Among 15 crystals of space group R3m that contain nitrogen, the search is for a crystal with a minimum optical phonon frequency of 39.6 cm⁻¹, within 6.0 cm⁻¹, and the candidates are taken one by one and calculated with PET-OMAD-S using UPET 0.3.1.

The mean atomic mass of each candidate is already known and is listed in the table below.

| candidate | mean atomic mass (u) |
|---|---|
| B5P3N2 | 17.50 |
| Hf3Ta2Nb2N7 | 84.37 |
| Ga4InAs2N3 | 58.56 |
| Hf2TiMoN4 | 69.60 |
| In5As2P2N | 79.99 |
| ZrSiGe4N8 | 37.28 |
| Ti2TaNbN4 | 53.20 |
| ScVNO | 31.48 |
| CdSnN2 | 64.78 |
| Ga3In2N5 | 50.88 |
| HgSnAsN | 102.06 |
| AlBAsN | 31.68 |
| Al2Ga3AsN4 | 39.41 |
| Y2Sc2InN5 | 45.26 |
| HfTi3CN3 | 47.02 |

Earlier results for crystals of space group R3m that contain nitrogen show that those with a higher mean atomic mass mostly have a lower minimum optical phonon frequency, and this trend guides the choice of candidates. The search opens with HgSnAsN, for which the minimum optical phonon frequency comes to 19.9 cm⁻¹. This falls short of the target, and the search therefore turns to a crystal with a lower mean atomic mass, namely Hf3Ta2Nb2N7 (84.37 u). Its result is 42.7 cm⁻¹. This time the result, 42.7 cm⁻¹ for Hf3Ta2Nb2N7, meets the target, and two runs were needed in all.